### Data on MgHgS2 (R3m): in-plane stress versus biaxial strain in the (0001) plane

This section follows a search for the biaxial strain in the (0001) plane that brings the in-plane stress of MgHgS2 (R3m) to 1.206 GPa, with a tolerance of 0.300 GPa, based on vdW-DF-cx runs in SIESTA 5.4.2. Runs are available at -3, -1.5, +1.5 and +3 % and at no other settings, which means the setting in question can only be one of these.

The initial run is made at -1.5 % and gives -1.308 GPa.

It is known that more stretching needs more tensile stress. With the current value too low, this pointed the search toward +3 %, and the run there gave 2.720 GPa.

Drawing a straight line through the two most recent points puts the target at roughly +1.3 %, and the run at +1.5 %, the nearest available setting, yields 1.354 GPa.

Since the value is within the tolerance, the search ends at this run, having used three runs in total.